Which of the crystals of three elements has the required formation energy

Our task is to find, among 11 crystals of three elements, a crystal whose formation energy equals -0.412 eV/atom within 0.060 eV/atom. Calculations with PBE in SIESTA are carried out for one candidate at a time. Earlier calculations provide the volume per atom for every candidate. These values are collected below.

```
candidate,structure,volume per atom (Å³)
Al4P3N,P-43m,17.939
Zn3Te2Se,P6_3mc,27.391
Zn5Cd3S8,P3m1,22.085
Mg2SeS,P-4m2,25.486
Al6AsN5,Cm,12.334
CdRuP2,R3m,21.437
GaAuO2,P6_3/mmc,12.671
YNbO4,I4_1/a,12.688
Zn3Cd5S8,Cm,24.104
GePb2C,P-4m2,26.841
In3Au3Sb2,Pmm2,26.294
```

Earlier results for crystals of three elements show that those with a larger volume per atom mostly have a higher formation energy as well. This guides the choice of the next candidate.

For Zn3Cd5S8, the first candidate, the formation energy is found to be -0.683 eV/atom.

The value lies below the target, which points to a crystal with a larger volume per atom. For Mg2SeS, with 25.486 Å³, the result is -1.355 eV/atom.

The result for Mg2SeS does not follow the expected tendency, moving away from the target. We conclude that the volume per atom is not all that counts and carry on. As the result is too low, we proceed to Zn3Te2Se, whose volume per atom of 27.391 Å³ is larger. The calculation gives -0.439 eV/atom.

The value is within the tolerance of the target, and this crystal is the one sought.